Target: a lattice parameter c of 9.15 Å ± 0.01 Å for TiSi2C3 (P3m1). Setting varied: pressure. Method: PBEsol in VASP. Runs are available only at 0, 5, 10, 15 and 20 GPa.

A first calculation at 0 GPa yields 9.35 Å. Because pressure usually shortens the lattice parameters, a value that is too high calls for a move toward 10 GPa. That run gives 9.24 Å. A linear estimate from the last two runs puts the target near 18.2 GPa. The closest setting available is 20 GPa, and it yields 9.15 Å. The value falls inside the tolerance, and the search ends here.